The goal is to find the biaxial strain in its plane that brings the mean nearest-neighbour distance of Hf2TaSe4S2 (single layer) to 2.5664 Å, with a tolerance of 0.0007 Å. Each run is a PBEsol calculation in VASP. The settings you can choose from are -0.75, 0, +0.75 and +1.5 %, and nothing in between can be run.

The calculation at 0 % comes out at 2.5571 Å. We move to +0.75 %, since the value so far is too low and stretching a crystal usually moves its atoms apart. This run gives 2.5616 Å. Fitting a straight line through the last two runs gives about +1.55 % for the target. The next run is therefore at +1.5 %, the nearest available setting, and gives 2.5662 Å. That is close enough to the target of 2.5664 Å, and we stop after three runs.